**Finding the biaxial strain in the (100) plane that gives NiRu3Si4 (Pm) the wanted volume per atom**

The question is at which biaxial strain in the (100) plane the volume per atom of NiRu3Si4 (Pm) comes to 13.19 Å³, within 0.04 Å³. It is settled by PET-OMat-S calculations run in UPET. We can run at -3.6, -2.4, -1.2 and 0 %, nothing in between.

Starting at 0 %: 13.31 Å³.

Stretching a crystal usually gives it more volume. With the current value too high, that points to -1.2 %, which gives 13.12 Å³.

No setting meets the target of 13.19 Å³. The results of -1.2 % and 0 %, neighbouring settings, lie on either side of it, but neither is within the tolerance. Closest is -1.2 %, with 13.12 Å³. A straight line between the two results reaches 13.19 Å³ at about -0.8 %.